The aim is to find the biaxial strain in the (0001) plane at which the density of Al8As5P3 (R3m) reaches 3.280 g/cm³, within 0.007 g/cm³. Calculations with PET-OMAD-S in UPET answer this. The calculations are available only at the following settings: -1, 0, +1 and +2 %.

At 0 %, the result is 3.233 g/cm³.

It is known that stretching a crystal usually lowers its density. With the current value too low, this fixes the side on which the next setting lies. The run at -1 % gave 3.279 g/cm³. With this result, the target of 3.280 g/cm³ is met within the tolerance. The search is complete.